The question here is which of 12 crystals that contain sulfur has a minimum direct gap of 0.8 eV, within 0.1 eV. The minimum direct gap is calculated with HSE06@PBE in GPAW 26.7.0, for one candidate at a time. It should be said that the structures were not relaxed in these calculations but had been relaxed beforehand with r2SCAN. Each candidate's mean atomic mass is known beforehand, as the following table shows.

```
candidate,structure,mean atomic mass (u)
AlGaIn2S6,P1,52
BePb2SeS2,P3m1,94
Mg2PbSe2S,Cmc2_1,74
Sn4Se3S5,R3m,73
Zn2Cd3Se2S3,Cm,72
SnSO3,P2_1/m,40
GaInSeS,Pmn2_1,74
AlGaS3,C2/m,39
Li2ZrSO6,R3,23
Pb8Se5S3,Pmmm,134
Cd4Te2SeS,P3m1,102
Al3InS6,Cm,39
```

Earlier results for crystals that contain sulfur show that those with a higher mean atomic mass mostly have a smaller minimum direct gap. This guides the choice among the candidates.

1. We begin with GaInSeS, for which the calculation gives 2.3 eV.
2. This is too high, so a crystal with a higher mean atomic mass comes next: BePb2SeS2, whose mean atomic mass is 94 u. It gives 2.0 eV.
3. As the last result is too high, we move to Pb8Se5S3, whose mean atomic mass is higher at 134 u, and obtain 0.6 eV.
4. The value is below the target, and the next candidate is therefore Cd4Te2SeS, whose mean atomic mass of 102 u is lower. Its result is 0.8 eV.

With this value inside the tolerance, the crystal in question has been found.